I want to find, among 11 crystals that contain aluminium, one with a mean nearest-neighbour distance of 1.89 Å, within 0.03 Å. I compute the candidates one after another with SevenNet-l3i5 in SevenNet. The candidates and their known mean atomic masses:

| candidate | mean atomic mass (u) |
|---|---|
| Li4AlGa3O8 (P1) | 24.5 |
| Sr5AlHg4 (P4/mmm) | 126.7 |
| AlInSbP (P-4m2) | 73.6 |
| NaAlGa (P4/nmm) | 39.9 |
| BaZrAl2O6 (P4/mmm) | 37.9 |
| Sc2AlGaN4 (Pm) | 30.3 |
| Ti3AlN2 (P6_3/mmc) | 33.1 |
| Al5CoCu (Cm) | 36.8 |
| AlInO3 (P6_3/mmc) | 38.0 |
| Al2AsP (Pmc2_1) | 40.0 |
| AlInCu2S4 (I-4) | 49.6 |

Earlier results for crystals that contain aluminium show that those with a higher mean atomic mass mostly have a larger mean nearest-neighbour distance. I use this to guide the choice of the next candidate. For the first candidate, Al5CoCu, the result is 2.51 Å. Too high. The next candidate has a lower mean atomic mass: Li4AlGa3O8 (24.5 u). The result is 1.87 Å. This crystal is the one I was looking for, so the search ends here.